### B6As (R-3m): reaching a target volume per atom by varying the pressure

The volume per atom of B6As (R-3m) depends on the pressure. Which pressure gives 8.73 Å³, within 0.03 Å³? PBEsol calculations in the unnamed code are used to find out. Runs are available only at -2, -1, 0, 0.3, 0.7, 1.5, 3, 7.5 and 10 GPa.

The search starts at 0 GPa. The result is 9.16 Å³.

The value is too high, and pressure lowers the volume per atom. So 0.7 GPa comes next. It gives 9.12 Å³.

By a straight line through the last two results, the target lies near 7.52 GPa. So the next run is at 7.5 GPa. It gives 8.82 Å³.

A straight line through the two latest runs meets the target at about 9.54 GPa. At 10 GPa, the nearest setting, the run gives 8.72 Å³.

This is within the tolerance. The search ends.